The task: find, among 12 crystals of space group F-43m that contain oxygen, a crystal whose Young's modulus is 160 GPa, within 6 GPa. Each candidate gets its own PET-OMat-S calculation in UPET.

The next table collects the mean nearest-neighbour distance for each candidate, as found in earlier calculations.

<table>
<tr><th>candidate</th><th>mean nearest-neighbour distance (Å)</th></tr>
<tr><td>CaCr4CoO8</td><td>2.0325</td></tr>
<tr><td>ZrSiO4</td><td>1.6886</td></tr>
<tr><td>AlGaRu4O8</td><td>1.9326</td></tr>
<tr><td>TiGeO4</td><td>1.7600</td></tr>
<tr><td>Ni4SiGeO8</td><td>1.8263</td></tr>
<tr><td>TiSiO4</td><td>1.6627</td></tr>
<tr><td>MgCr4CoO8</td><td>2.0094</td></tr>
<tr><td>BeWO4</td><td>1.6561</td></tr>
<tr><td>BaSrMgReO6</td><td>2.1423</td></tr>
<tr><td>Al4NiPdO8</td><td>1.9555</td></tr>
<tr><td>SiGeO4</td><td>1.6342</td></tr>
<tr><td>HfSiO4</td><td>1.6836</td></tr>
</table>

Earlier results for crystals of space group F-43m that contain oxygen show that those with a larger mean nearest-neighbour distance mostly have a higher Young's modulus. We use this to guide the choice. First we calculate TiSiO4, which gives a Young's modulus of 73 GPa. The result falls short, so we pick AlGaRu4O8, whose mean nearest-neighbour distance is larger at 1.9326 Å. We obtain 92 GPa. The value is too low. Next comes BaSrMgReO6, whose mean nearest-neighbour distance of 2.1423 Å is larger, and it gives 174 GPa. The value is too high. Next comes CaCr4CoO8, whose mean nearest-neighbour distance of 2.0325 Å is smaller, and it gives 147 GPa. The four runs do not produce a match. We expect the wanted crystal to have a mean nearest-neighbour distance between 2.0325 Å and 2.1423 Å, based on the results so far and the guiding rule, yet no untried candidate falls between these values. The closest result remains 147 GPa, for CaCr4CoO8.